### Finding the strain along [110] under uniaxial stress that gives Ba2IClF2 (P4mm) a target band gap

Using r2SCAN in VASP, we looked for the strain along [110] under uniaxial stress at which the band gap of Ba2IClF2 (P4mm) equals 5.010 eV to within 0.004 eV. The crystal structures used here had been relaxed beforehand with PBEsol. Only the settings -1, -0.5, 0, +0.5 and +1 % are available for runs, so the search is limited to these.

The first run, at 0 %, gives 4.971 eV.

Because the result is too low and the trend is not yet known, a second calculation follows at -0.5 %, with 4.949 eV.

The linear estimate from the last two runs is about +0.89 %. The closest setting we can use is +1 %, which yields 5.008 eV.

With that, the result sits within the tolerance of the target, and the search closes after three runs.